Using PBEsol in Quantum ESPRESSO, we search for the pressure at which the band gap of ZnS (zinc blende) equals 2.62 eV, give or take 0.03 eV. Calculations are available only at 0, 3, 6, 9 and 12 GPa, so the answer has to be one of these settings.

The search opens with a run at 6 GPa, which gives 2.38 eV. We are below the target, but one result is not enough to fix the direction. A run at 3 GPa gives 2.24 eV. The linear estimate from the last two runs is about 11.1 GPa. The nearest setting we can use is 12 GPa, giving 2.61 eV. We have thus reached 2.62 eV within the tolerance, and the search finishes here.